This search covers 13 crystals that contain magnesium. The goal is a transverse speed of sound of 2.636 km/s, within 0.100 km/s. Candidates are calculated one at a time with PET-OMAD-S in UPET.

The mean atomic mass is already known for each candidate. The table lists it.

```
candidate             mean atomic mass (u)
Mg2Sn (antifluorite)                    56
MgSc2AlAg4 (P4/nmm)                     72
Mg2VGaP4 (I-4)                          37
K2MgZnF6 (Fm-3m)                        28
MgCd3TeSe3 (P3m1)                       91
NaMg2 (Cmcm)                            24
LiMgN (half-Heusler)                    15
MgBeSe4 (P2_1/c)                        58
MgCO3 (R-3c)                            17
BaMgAgGe2 (I-4m2)                       83
MgCd2SeS2 (P3m1)                        65
MgGeAsP (I2_12_12_1)                    51
MgZn3W4N8 (C2/m)                        67
```

We know something about crystals that contain magnesium from earlier results. When their mean atomic mass rises, their transverse speed of sound mostly falls. So a candidate with a higher mean atomic mass likely has a lower transverse speed of sound.

We start with MgCO3. The result is 4.907 km/s. This is too high. So we pick a crystal with a higher mean atomic mass: MgCd2SeS2, with 65 u. It gives 1.927 km/s. Draw a straight line through the last two points. It meets the target at a mean atomic mass of about 54 u. We take Mg2Sn, with 56 u, which gives 2.455 km/s. The last two results give a linear estimate. The target should lie at a mean atomic mass of about 53 u. Among those left, MgGeAsP is closest at 51 u. It yields 2.718 km/s. This is the crystal we were looking for. The search stops here.